This example shows how to search 16 crystals of three elements for a minimum direct gap of 4.5 eV, to within 0.2 eV, by calculating the minimum direct gap of one candidate at a time with HSE06 in VASP. These calculations start from crystal structures that had been relaxed with another method, namely r2SCAN. We can make use of the mean atomic mass, which is known for every candidate and given in this table.

| candidate | structure | mean atomic mass (u) |
|---|---|---|
| LaAlS3 | cubic perovskite | 52.4 |
| Mg5ZnO6 | P4/mmm | 23.6 |
| Zr3HfO8 | R-3m | 48.3 |
| TaRuAs | half-Heusler | 119.0 |
| HfGeO4 | P4/nbm | 52.5 |
| KNbO3 | R3m | 36.0 |
| AlIn4As5 | I-4m2 | 86.1 |
| HfSiO4 | P-3m1 | 45.1 |
| RbMnBi | P4/nmm | 116.5 |
| BaMg2Sb2 | P-3m1 | 85.9 |
| LiAlC | half-Heusler | 15.3 |
| CdZnS2 | I-42d | 60.5 |
| B4Sb3P | P-43m | 54.9 |
| MgZn3Te4 | P3m1 | 91.4 |
| In2SbAs | I-42d | 106.6 |
| Cd3TeS2 | I-4m2 | 88.2 |

In earlier results for crystals of three elements, the mean atomic mass and the minimum direct gap mostly move in opposite directions, with a higher mean atomic mass going with a smaller minimum direct gap. This tells us which candidate to pick. We start with AlIn4As5, whose minimum direct gap comes out as 0.8 eV. That is too low, so we pick a crystal with a lower mean atomic mass: Mg5ZnO6, whose mean atomic mass is 23.6 u. It gives 5.5 eV. Using a linear estimate from the last two results, the target should lie at a mean atomic mass of about 36.9 u. The nearest candidate left is KNbO3, at 36.0 u, which gives 4.6 eV. That falls within the tolerance, so the search among the crystals is complete.